The task was to find which of 12 crystals that contain molybdenum has a density of 8.5 g/cm³, within 0.3 g/cm³. The density was calculated for one candidate at a time with PBE in CP2K 2026.2. The candidates and their known mean atomic mass were as follows.

```
candidate         mean atomic mass (u)
MoGeSnC (P3m1)                    74.8
W2MoSi3Ge3 (C2)                   85.1
Nb2V2WMo (C2/m)                   94.6
NaMoO2 (R-3m)                     37.7
CoMoSi4 (R-3m)                    44.5
AlMo3 (Pm-3n)                     78.7
AlMoSi (P3_212)                   50.3
Ti2TaVMo2 (Pmma)                  86.6
MoP2 (P6_3/mmc)                   52.6
WMo2 (CdI2 type)                 125.2
TaMoN2 (Pmm2)                     76.2
CaMgWMoO8 (I-4)                   39.3
```

Earlier results for crystals that contain molybdenum showed that those with a higher mean atomic mass mostly had a higher density. This trend was used to choose the next candidate. The first candidate was Nb2V2WMo, with a density of 9.6 g/cm³. With the result too high, the search moved to a lower mean atomic mass: W2MoSi3Ge3 (85.1 u), which gave 9.7 g/cm³. The rule of thumb failed for W2MoSi3Ge3, whose result moved further from the target. The mean atomic mass was clearly not the only influence, and the search proceeded. To bring the value down, a lower mean atomic mass was needed. MoGeSnC, at 74.8 u, was calculated and returned 6.5 g/cm³. The last two results, joined by a straight line, indicated a mean atomic mass of roughly 81.2 u. The next candidate was AlMo3 (78.7 u), giving 8.5 g/cm³. This crystal satisfied the criterion, and the search was closed.